At which biaxial strain in the (0001) plane does the minimum optical phonon frequency of PtS2 (CdI2 type) hit 303.89 cm⁻¹, within 0.60 cm⁻¹? We find out by running LDA calculations in SIESTA. The settings available for runs are -1.6, -0.8, 0, +0.8 and +1.6 %, and only those.

Starting point: +1.6 %, which gives 291.77 cm⁻¹. The starting run used an end-of-range setting, and the result undershot. Only one side is left to try, so +0.8 % comes next, with a result of 294.18 cm⁻¹.

A linear estimate from the last two points puts the target near -2.42 %, so we run the closest setting, -1.6 %, and get 304.24 cm⁻¹. Close enough to the target of 303.89 cm⁻¹, so we are done after three runs.